We seek the strain along [001] under uniaxial stress at which ZrHfSi2Ge2 (C2) attains a density of 7.596 g/cm³ to within 0.005 g/cm³, determining it through PET-MAD-S 1.6 calculations in UPET 0.3.1. Because runs can be performed only at -2.25, -1.5, -0.75 and 0 %, the discussion that follows is confined to these settings.

A calculation at -2.25 % provides the starting value of 7.690 g/cm³. The result so far was too high, and since stretching a crystal usually lowers its density, the next run used -1.5 %, which gave 7.660 g/cm³. The last two results, joined by a straight line, point to a setting of about +0.10 %. The nearest one, 0 %, gives 7.599 g/cm³. Since 7.599 g/cm³, obtained at 0 %, meets the target of 7.596 g/cm³, the search concludes after three runs.